The aim is to find, among 9 crystals of space group R3m that contain arsenic, a crystal whose bulk modulus is 57 GPa to within 1 GPa. Candidates are calculated one after another using PET-MAD-S 1.6+D3(BJ) in UPET 0.3.1.

The table below lists the formation energy of each candidate, taken from previous calculations.

```
candidate    formation energy (eV/atom)
AlGa3In3As7                     -0.4022
In5As2P3                        -0.3582
Al3GaAs3P                       -0.5826
BiAsTe2Se                       -0.1868
Al4SbAs3                        -0.4747
Ga5SbAs2P2                      -0.3846
Al3GaSbAs3                      -0.4349
In5As3P2                        -0.3598
AlGa3Sb3As                      -0.2792
```

Among crystals of space group R3m that contain arsenic, a higher formation energy has in earlier results mostly gone together with a lower bulk modulus. The search makes use of this tendency.

The search starts with AlGa3In3As7, and the result is 62 GPa.

Being too high, the last result points to a higher formation energy. In5As2P3, with -0.3582 eV/atom, is calculated next and gives 63 GPa.

For In5As2P3, the result departs from the target despite the trend, which indicates that factors other than formation energy play a part. The search goes on. Since the value exceeds the target, the next candidate has a higher formation energy. This is AlGa3Sb3As (-0.2792 eV/atom), which yields 57 GPa.

With this result inside the tolerance, the crystal is identified and the search stops.